Search of crystals that contain sulfur for a wanted volume per atom

Calculations with PBE in VASP were used to find, among 9 crystals that contain sulfur, one whose volume per atom is 17.4 Å³, within 0.5 Å³. One candidate was calculated at a time.

Known values of the mean atomic mass for all candidates are listed below.

\begin{tabular}{lr}
\hline
candidate & mean atomic mass (u) \\
\hline
Si2Bi2S (P-3m1) & 101.2 \\
BeCdS4 (P1) & 41.6 \\
Zr2S3 (P4/mmm) & 55.7 \\
NaRuS3 (cubic perovskite) & 44.0 \\
Zn3CdS4 (P-43m) & 54.6 \\
BaS (CsCl type) & 84.7 \\
NdBi2S3 (P-6m2) & 109.7 \\
PbS (wurtzite) & 119.6 \\
FeS2 (Pnnm) & 40.0 \\
\hline
\end{tabular}

In the search, use was made of earlier results for crystals that contain sulfur, which show that a larger volume per atom is mostly found together with a higher mean atomic mass. The search was started with FeS2, which gave 13.6 Å³. Too low a result was obtained, and the next candidate, Zr2S3, was picked for its higher mean atomic mass of 55.7 u. Its result is 20.9 Å³. The last two results, joined by a straight line, reach the target at a mean atomic mass of about 48.2 u. The candidate nearest to this, NaRuS3 (44.0 u), gave 20.6 Å³. The result exceeded the target, and BeCdS4, whose mean atomic mass was 41.6 u, was chosen for its lower mean atomic mass. It gave 19.1 Å³. The search has been stopped without a match. From the results so far and the rule that guided the search, the wanted crystal should have a mean atomic mass between 40.0 u and 41.6 u, but none of the untried candidates falls in that range. The closest result was that of BeCdS4, with 19.1 Å³.